**Finding the pressure that gives VFeP2S6 (C2) the wanted lattice parameter c**

This entry searches for the pressure at which the lattice parameter c of VFeP2S6 (C2) is 6.3119 Å, allowing 0.0200 Å. rVV10 calculations in the unnamed plane-wave code supply the values. Runs are possible only at the following settings: 0, 1, 2, 3 and 4 GPa.

First run: at 1 GPa, the value is 6.5340 Å. The value so far is too high. Since pressure usually shortens the lattice parameters, the next run moves to 2 GPa, which gives 6.4491 Å. A straight line through the last two runs reaches the target at about 3.6 GPa. The nearest available setting is 4 GPa, which gives 6.3226 Å. The result is within the tolerance, so no further runs are needed. The search took three runs in total.